Which biaxial strain in the (0001) plane gives BN (P6_3/mmc) the minimum direct gap we want?

The task is to find the biaxial strain in the (0001) plane at which BN (P6_3/mmc) has a minimum direct gap of 6.371 eV, within 0.007 eV. I use GLLB-SC in GPAW for the calculations. Before these calculations, I relaxed the crystal structures with a different method, rev-vdW-DF2. Keep in mind that the calculations cover just -1.5, -1, -0.5 and 0 %. Values in between were not computed.

I start at -1.5 % and get 6.519 eV. Because the first setting was already the last one available in its direction, a value that is too high leaves me with one side to search. I pick -0.5 % and obtain 6.426 eV. According to a linear estimate from the last two runs, about +0.09 % should hit the target. The nearest available choice is 0 %. It yields 6.375 eV. That is close enough to 6.371 eV, and the search ends.

Here are all of these runs in one table, in the order I carried them out.

| strain (%) | minimum direct gap (eV) |
|---|---|
| -1.5 | 6.519 |
| -0.5 | 6.426 |
| 0 | 6.375 |